The share of Te replaced by Se is sought at which the density of GeTe (R3m) reaches 5.400 g/cm³, within 0.020 g/cm³. This is answered by calculations with MACE-MPA-0 in MACE 0.3.16. Available settings: 0, 25, 50, 75 and 100 %. No other settings can be run.

At 25 %, a first value of 5.713 g/cm³ is obtained.

This result is too high. To find the direction, a second run is needed. At 0 %, it gives 5.815 g/cm³.

The direction was wrong. A run on the other side, at 50 %, gives 5.585 g/cm³.

From a linear estimate, the target is expected near 90 %. So 100 % is used, as the closest setting. The result is 5.352 g/cm³.

The target is bracketed by 50 % and 100 %. A setting in between, 75 %, is taken. It gives 5.428 g/cm³.

The target of 5.400 g/cm³ is bracketed by 75 % and 100 %. These settings are neighbours, so nothing lies between them. Neither result is within the tolerance. 75 % gives the closest value, 5.428 g/cm³. The estimate from a straight line between the two is about 84 %.